The task was to identify which of 14 crystals of three elements has a bulk modulus of 115.4 GPa within 8.0 GPa. The bulk modulus was computed successively for individual candidates with PBE in VASP. The following table gives the mean nearest-neighbour distance of the candidates, taken from earlier calculations.

| candidate | mean nearest-neighbour distance (Å) |
|---|---|
| SiGe2Sn (P-4m2) | 2.51 |
| Cs3KSe6 (Cm) | 2.87 |
| Mg3HgO4 (Cmmm) | 2.16 |
| PbTiO3 (cubic perovskite) | 2.15 |
| HgZnTe2 (P6_3mc) | 2.73 |
| NiCuSn (I4/mmm) | 2.56 |
| Li2AgSn (Heusler) | 2.83 |
| Al2CuAg (R3m) | 2.66 |
| CsNaCl2 (R-3m) | 3.09 |
| InAlN2 (Pmn2_1) | 1.96 |
| Ba3PbSe4 (Pm-3m) | 3.28 |
| SiGe5N8 (R-3m) | 1.93 |
| CdNi3C (Pm-3m) | 2.09 |
| TiVC2 (P4/mmm) | 2.11 |

Earlier results establish a tendency within crystals of three elements: those with a larger mean nearest-neighbour distance mostly have a lower bulk modulus. The candidates were chosen with this in mind.

The first candidate, Al2CuAg, gives a bulk modulus of 95.6 GPa.

As the result falls short of the target, we turned to a crystal with a smaller mean nearest-neighbour distance, namely NiCuSn (2.56 Å), which yields 118.7 GPa.

As this value matches the target within the tolerance, the search ends with this crystal, after two runs in total.